**Search for a target net spin moment per atom among crystals that contain silicon**

This section identifies which of 12 crystals that contain silicon has a net spin moment per atom of 1.9 μB, within 0.1 μB. The net spin moment per atom is calculated for one candidate at a time with PBE in VASP. Values of mean nearest-neighbour distance for the candidates, obtained in earlier calculations, are collected in the table below.

```
candidate,structure,mean nearest-neighbour distance (Å)
YCo4Si,P-6m2,2.4564
VPtSi,P-62m,2.4496
Ta2MoSiO8,P-4m2,1.9791
ZnFeCoSi,F-43m,2.5014
SmAuSi,P4/nmm,2.8178
EuCo2Si2,I4/mmm,2.4394
ZrCo3Si4,Pmm2,2.3829
VCo2Si,Heusler,2.4554
NdAlSi,I4_1md,2.6926
Co2Si,antifluorite,2.2827
Ti3Co3SiGe2,P-62m,2.4483
Ti3Co3Si2Ge,P-62m,2.4183
```

Earlier calculations on crystals that contain silicon indicate that mean nearest-neighbour distance and net spin moment per atom mostly rise together: a larger mean nearest-neighbour distance usually accompanies a larger net spin moment per atom. The candidates are chosen accordingly. For the first candidate, VPtSi, the calculation gives 0.4 μB. This is too low, so a crystal with a larger mean nearest-neighbour distance is taken next: SmAuSi, whose mean nearest-neighbour distance is 2.8178 Å. It gives 1.9 μB. With its result inside the tolerance, this crystal is the one sought, and no further candidates are examined.